At which thickness of a film with (11-20) faces does the surface energy of InAlN2 (P3m1) reach 1.848 J/m², within 0.010 J/m²? We answer this with LDA calculations in Quantum ESPRESSO 7.5. Calculations are available only at 4.9, 6.6, 8.2 and 9.8 Å.

At 9.8 Å, the result is 1.648 J/m². Since the first run used an end setting and fell short, the remaining candidates lie on one side only. The next run, at 8.2 Å, gives 1.684 J/m². The last step did not go far enough. The next run, at 6.6 Å, gives 1.694 J/m². Moving further in the same direction, to 4.9 Å, yields 1.847 J/m². This is within tolerance of the target, and no further runs are needed.

The table below lists every run in chronological order.

```
thickness (Å),surface energy (J/m²)
9.8,1.648
8.2,1.684
6.6,1.694
4.9,1.847
```